We ask at which biaxial strain in the (0001) plane the minimum direct gap of Mg2Zn5CdSe8 (R3m) reaches 1.07 eV, within 0.01 eV, and answer with PBEsol calculations in SIESTA. Runs are available at -3, -2, -1 and 0 % and at no other setting.

A first calculation at −3 % gives 0.97 eV. With the first run at an end setting already too low, the search continues in the one direction left open. It tries −2 % and obtains 1.03 eV. The linear estimate from the last two runs points to about −1.3 %, so we run at −1 %, the closest available setting. It yields 1.07 eV. The result lies within the tolerance, which ends the search after three runs.